**Adjustment of share of O replaced by S to meet a density specification for LiO (P6_3/mmc)**

Question: at which share of O replaced by S does the density of LiO (P6_3/mmc) reach 2.12 g/cm³, within 0.02 g/cm³? Calculations with PBEsol in SIESTA 5.4.2 are used to answer it. Runs are available only at 0, 25, 50, 75 and 100 %.

At 75 %, the starting point, the result is 2.05 g/cm³. Too low. With only one point the direction is unclear, so 100 % was tried next, giving 2.01 g/cm³. From the last two points, a linear estimate places the target at about 31 %. The run at 25 %, the closest setting, returns 2.23 g/cm³. Between 25 % and 75 % the target is crossed. A run at 50 % gives 2.11 g/cm³. The result meets the target (2.12 g/cm³) within tolerance. Search complete. An exact value of 2.12 g/cm³ would correspond to roughly 47.9 %, interpolated between runs.

For reference, the runs are tabulated here in the sequence in which they were carried out.

| share replaced (%) | density (g/cm³) |
|---|---|
| 75 | 2.05 |
| 100 | 2.01 |
| 25 | 2.23 |
| 50 | 2.11 |